Here there are 10 crystals of space group P-4m2, and the goal is the one whose elastic constant C33 comes to 75.2 GPa, within 2.0 GPa. Each candidate is calculated separately with MACE-MPA-0+D3(BJ), using MACE.

Each candidate's mean nearest-neighbour distance is already known from earlier calculations, and the table below lists them:

```
candidate	mean nearest-neighbour distance (Å)
NaTiCuN2	2.11
InAlSb2	2.70
GaAlSb2	2.65
GaInAs2	2.53
GaIn3Sb2As2	2.66
InAgSe2	2.63
Hf4Ti2SiGeO16	1.81
YInN2	2.22
LiInSe2	2.52
AlTlSb2	2.73
```

So, going by earlier results for crystals of space group P-4m2, a larger mean nearest-neighbour distance mostly means a lower elastic constant C33, and that is how the candidate is chosen.

Our first pick is AlTlSb2. It comes out at 63.7 GPa. The value is too low. The next choice is therefore InAlSb2, which has a smaller mean nearest-neighbour distance of 2.70 Å, and its result is 67.0 GPa. We're below the target, so we pick GaAlSb2, whose mean nearest-neighbour distance of 2.65 Å is smaller. That gives 78.4 GPa. The value lies above the target. A crystal with a larger mean nearest-neighbour distance should help, so GaIn3Sb2As2 (2.66 Å) is next, giving 68.4 GPa. We were aiming for 75.2 GPa, and combining everything computed so far with the rule we searched by, the wanted crystal should have a mean nearest-neighbour distance between 2.65 Å and 2.66 Å. The trouble is that no untried candidate lies in that range. Across four runs, the closest value was 78.4 GPa, for GaAlSb2.